### Searching among crystals that contain oxygen for a chosen mean nearest-neighbour distance

Which of 9 crystals that contain oxygen has a mean nearest-neighbour distance of 2.026 Å, to within 0.020 Å? To find out, the mean nearest-neighbour distance is calculated for one candidate at a time with PBE in VASP.

The candidates and their known values of mean atomic mass are these:

\begin{tabular}{lr}
\hline
candidate & mean atomic mass (u) \\
\hline
SrPb2TeO6 (Fm-3m) & 72.6 \\
SrLuGaO4 (I4mm) & 56.6 \\
SrHfAl6O12 (C2) & 31.0 \\
ScB3O6 (C2) & 17.3 \\
Ba2HfTiO6 (Fm-3m) & 59.7 \\
CaMgPt6O8 (Pm-3) & 85.2 \\
ZnCd2SnO4 (P4mm) & 59.1 \\
Ca2TiNbO6 (P4/mmm) & 31.7 \\
Mg2Ga3InO8 (R-3m) & 35.8 \\
\hline
\end{tabular}

Previous results for crystals that contain oxygen suggest a useful rule: where the mean atomic mass is higher, the mean nearest-neighbour distance is mostly larger too. The search makes use of this.

The search opens with Ba2HfTiO6, and the result is 2.194 Å.

To bring the value down, the next choice has a lower mean atomic mass: Mg2Ga3InO8, at 35.8 u, giving 2.025 Å.

This is the crystal being sought, so the search ends here.